To find out at which shear strain between [001] and [010] the minimum direct gap of GeSnS2 (Pmn2_1) equals 1.71 eV to within 0.01 eV, a series of GLLB-SC calculations was run in GPAW. For the structures, I used geometries that had been relaxed earlier with rev-vdW-DF2. Only the settings 0, +1.5, +3 and +4.5 % were available for the runs.

At +3 %, the first calculation gives 1.76 eV. This is too high, and one run alone does not show which way to go, so a second run was made at 0 %, which gives 1.83 eV.

The last two runs give a straight line that meets the target at roughly +5.1 %, and the run at the closest available setting, +4.5 %, gives 1.71 eV. Since this result lies within the tolerance, the search was complete after three runs.